Task: find which of 13 crystals of space group P2/m has a formation energy of -1.7701 eV/atom within 0.0800 eV/atom, calculating the formation energy with PBEsol in GPAW 26.7.0 for one candidate at a time.

Known mean atomic mass of each candidate:

| candidate | mean atomic mass (u) |
|---|---|
| NaLaMg4Bi4 | 110 |
| FeNiPt2 | 126 |
| ZrNb2Mo3C6 | 53 |
| Ag3PdSn4 | 113 |
| HfRu2MoO8 | 50 |
| VCuCl2F | 41 |
| AgAuPt2 | 174 |
| NiPdTe2Se2 | 96 |
| YScIn2N4 | 52 |
| Hf2TiGeO8 | 50 |
| HfGeSn2O8 | 51 |
| Co5Si3Ge2 | 52 |
| BaSrAs4O12 | 40 |

Earlier results for crystals of space group P2/m show that those with a higher mean atomic mass mostly have a higher formation energy. This guides the choice.

The first candidate is AgAuPt2, with a formation energy of -0.0212 eV/atom. To come down, the search turns to a lower mean atomic mass: NiPdTe2Se2 (mean atomic mass 96 u) yields -0.3119 eV/atom. Too high, hence BaSrAs4O12, with mean atomic mass 40 u, which is lower. It gives -1.8152 eV/atom. So this crystal is the one sought.